We want to find the pressure that brings the lattice parameter a of Al2GaAs2P (P3m1) to 3.9397 Å, within 0.0020 Å. The lattice parameter a is calculated with SevenNet-0+D3(BJ), using SevenNet 0.13.0. Calculations can be run only at the following settings: 0, 0.5, 1 and 2 GPa.

At 0 GPa, the first calculation gives 3.9551 Å.

The value so far is too high. Since pressure usually shortens the lattice parameters, the next run moves to 0.5 GPa, which gives 3.9469 Å.

A linear estimate from the last two runs puts the target at about 0.94 GPa. We run the nearest available setting, 1 GPa, and get 3.9388 Å.

With this result inside the tolerance, the search for 3.9397 Å is complete after three runs.